## A search through crystals of space group I-4m2 for a specific formation energy

Out of 10 crystals of space group I-4m2, the goal is one with a formation energy of −0.71 eV/atom, within 0.02 eV/atom. Candidates are calculated one after another with PBE in VASP 6.6.1. The volume per atom of every candidate is available from previous calculations, listed below.

| candidate | volume per atom (Å³) |
|---|---|
| TaSi2SbO8 | 11.50 |
| GaIn2As2P | 26.58 |
| GaIn4Sb5 | 35.19 |
| Ga2TlP3 | 23.15 |
| BaReBi2 | 30.83 |
| Zn4SnS5 | 22.48 |
| Mn4IrSi7 | 12.49 |
| Be4CdSe5 | 19.49 |
| GaIn4As2P3 | 26.52 |
| ZrTiCoSi2 | 15.44 |

What helps in picking candidates is that, for crystals of space group I-4m2, earlier results mostly pair a larger volume per atom with a higher formation energy.

First up is Zn4SnS5, with a formation energy of −0.64 eV/atom. The result is above the target, so I moved to a crystal with a smaller volume per atom, namely Be4CdSe5 (19.49 Å³). That gives −0.71 eV/atom. So this crystal is the one, found after two runs.